The aim here is to identify, among 10 crystals with the half-Heusler structure that contain silicon, a crystal whose maximum zone-centre phonon frequency without LO shift equals 189 cm⁻¹ within 8 cm⁻¹. Candidates are calculated one after another with SevenNet-l3i5 in SevenNet 0.13.0. The candidates, together with their mean nearest-neighbour distances from earlier calculations, are listed below.

```
candidate,mean nearest-neighbour distance (Å)
CoWSi,2.406
MnHgSi,2.712
VRuSi,2.463
HfNiSi,2.516
NiPtSi,2.397
PdPtSi,2.482
MnAgSi,2.602
TiNiSi,2.407
PtIrSi,2.468
MnPtSi,2.548
```

In earlier results for crystals with the half-Heusler structure that contain silicon, the mean nearest-neighbour distance and the maximum zone-centre phonon frequency without LO shift mostly move in opposite directions, those with a larger mean nearest-neighbour distance having a lower maximum zone-centre phonon frequency without LO shift. This serves as a guide to the choice.

1. The search begins with PdPtSi, whose maximum zone-centre phonon frequency without LO shift is calculated to be 277 cm⁻¹.
2. Since the value exceeds the target, the next candidate should have a larger mean nearest-neighbour distance. The choice falls on MnAgSi (2.602 Å), which gives 185 cm⁻¹.

This crystal thus satisfies the criterion, and the search ends here.